The aim is to find, among 9 crystals of three elements, a crystal with a volume per atom of 41.81 Å³, to within 0.80 Å³. Each candidate is calculated in turn with PBE in VASP 6.6.1. For guidance, here is the mean atomic mass of each candidate, known beforehand.

| candidate | mean atomic mass (u) |
|---|---|
| Si2Sb2Se (P-3m1) | 75.73 |
| Mg2TeS (R3m) | 52.07 |
| Ba4AlAs (F-43m) | 108.54 |
| Sn2TeS3 (P4/mmm) | 76.87 |
| BeAg2F6 (Fm-3m) | 37.64 |
| Ge3Te2O (P4/nmm) | 81.51 |
| MgCd2Te3 (Immm) | 105.32 |
| TiNi3Si4 (Pmm2) | 42.04 |
| BiSbS4 (F-43m) | 76.50 |

Earlier results for crystals of three elements show that those with a higher mean atomic mass mostly have a larger volume per atom. I use this to guide the choice. I start with Si2Sb2Se, which gives 22.87 Å³. Below the target, so the next candidate should have a higher mean atomic mass. Ba4AlAs, at 108.54 u, gives 41.46 Å³. This crystal meets the target, which ends the search after two runs.